For Sr2TaAlO6 (P4/mmm), I searched for the pressure that gives a volume per atom of 12.316 Å³, within 0.030 Å³. The runs used MACE-MPA-0 in MACE. At the moment the only settings I can compute are 0, 2, 4, 6 and 8 GPa.

I started at 0 GPa. That gives 12.447 Å³. The current value is too high. The relevant fact here is that pressure lowers the volume per atom. Following it, the next setting is 2 GPa. That run gives 12.296 Å³. This is close enough to 12.316 Å³. The search ends after two runs.